# Finding the share of V replaced by Sn that gives VO2 (rutile) a wanted volume per atom

The task: find the share of V replaced by Sn at which VO2 (rutile) has a volume per atom of 11.47 Å³, to within 0.09 Å³. Each run is a CHGNet 0.3.0 calculation in the chgnet package. The choice is limited to 25, 50, 75 and 100 %, the only settings at which runs can be made.

A first run at 25 % gives 10.87 Å³.
The first result, taken at an end of the range, was too low. That leaves settings on one side only, so we go on with 50 %, which yields 11.52 Å³.
That is close enough to the target of 11.47 Å³, and we are done after two runs.